Which of 15 crystals that contain gallium has an isotopically pure lattice thermal conductivity at 300 K of 39 W/(m K), within 3 W/(m K)? To answer this, candidates are calculated one after another with PBEsol in VASP. For each candidate, the Debye temperature was already available from earlier calculations:

```
candidate,structure,elastic Debye temperature (K)
Al2GaInN4,P-42m,616.76
Ga2InBi2As,I-4m2,177.71
GaAl3As4,I-42m,365.74
AlGa2As3,I-4m2,345.98
GaAlSb2,P3m1,263.57
AlGa4P5,R3m,447.88
Ga4SbAsP2,Pmm2,346.66
Ga2InN3,P3m1,500.12
AlGaB2N4,R3m,916.10
AlGaInAs3,Imm2,304.46
Al3Ga2As3P2,R3m,398.57
GaInBP3,Imm2,436.63
GaCuO2,P6_3/mmc,473.33
Al3Ga2InSb6,P3m1,247.84
Ga2AsP,P-4m2,377.88
```

Earlier results for crystals that contain gallium show that those with a higher Debye temperature mostly have a higher isotopically pure lattice thermal conductivity at 300 K. This was used to guide the choice of the next candidate.

Al3Ga2InSb6 is calculated first, with a result of 13 W/(m K). This is too low, so a crystal with a higher Debye temperature is next: AlGa4P5, whose Debye temperature is 447.88 K. It gives 55 W/(m K). From a straight line through the last two results, the target should lie at a Debye temperature of about 371.67 K. GaAl3As4, at 365.74 K, is the nearest of those left and gives 39 W/(m K). This crystal is therefore the one the search was looking for.